Using PBEsol in VASP 6.6.1, we calculate the density of states near the Fermi level of 12 films with (0001) faces that contain titanium in sequence until one reaches 1.473 states/eV per atom within 0.030 states/eV per atom. Previous calculations provide the following values of mean nearest-neighbour distance for the candidates:

| candidate | crystal structure | film | mean nearest-neighbour distance (Å) |
|---|---|---|---|
| Zr3Ti2(0001) | – | 13 Å, Ti at the surface | 2.94 |
| TiW2(0001) | CdI2 type | 13.7 Å | 2.63 |
| TiCoO3(0001) | R-3 | 13.8 Å | 1.89 |
| Ti3Ag(0001) | P6_3/mmc | 7.2 Å | 2.78 |
| Ti6InPb(0001) | – | 10 Å, In at the surface | 2.78 |
| Ti(0001) | hcp | 13.7 Å | 2.75 |
| HfTi3(0001) | – | 9 Å, Hf at the surface | 2.75 |
| Ti3In(0001) | P6_3/mmc | 9.5 Å | 2.78 |
| HfTi6In(0001) | – | 9 Å, In at the surface | 2.76 |
| Ti3Ta2(0001) | – | 12 Å, Ta at the surface | 2.84 |
| Ti11Nb2(0001) | – | 12 Å, Nb at the surface | 2.62 |
| Ti11Ta2(0001) | – | 12 Å, Ta at the surface | 2.62 |

For films with (0001) faces that contain titanium, a higher density of states near the Fermi level has mostly been found together with a larger mean nearest-neighbour distance, and the selection relies on this. We start with Ti3Ag(0001), which gives 1.851 states/eV per atom. The value is too high. Next comes Ti11Nb2(0001), with a smaller mean nearest-neighbour distance of 2.62 Å, giving 1.037 states/eV per atom. The value is too low. Next comes HfTi6In(0001), with a larger mean nearest-neighbour distance of 2.76 Å, giving 1.461 states/eV per atom. No further candidates need to be examined, since this crystal meets the tolerance.